Crystals of space group P4/mmm that contain nitrogen: finding a crystal by its transverse speed of sound

The question: which of 9 crystals of space group P4/mmm that contain nitrogen has a transverse speed of sound of 2.8 km/s, within 0.1 km/s? The transverse speed of sound is calculated with PET-MAD-S 1.6 in UPET, for one candidate at a time.

We start from the mean atomic mass, which is known for all candidates:

```
candidate,mean atomic mass (u)
HfNbN2,74.9
YInN2,57.9
HfNbCN,74.4
In2CN,63.9
YGaN2,46.7
ZrHfCN,73.9
YScN2,40.5
YAlN2,36.0
Ga5InN6,45.6
```

Earlier results for crystals of space group P4/mmm that contain nitrogen show a pattern. Those with a higher mean atomic mass mostly have a lower transverse speed of sound. This guides our choice.

1. We begin with YAlN2. It gives 5.3 km/s.
2. This is above the target. Next comes HfNbN2, whose mean atomic mass is higher: 74.9 u. It gives 2.8 km/s.

That matches 2.8 km/s. The search ends after two runs.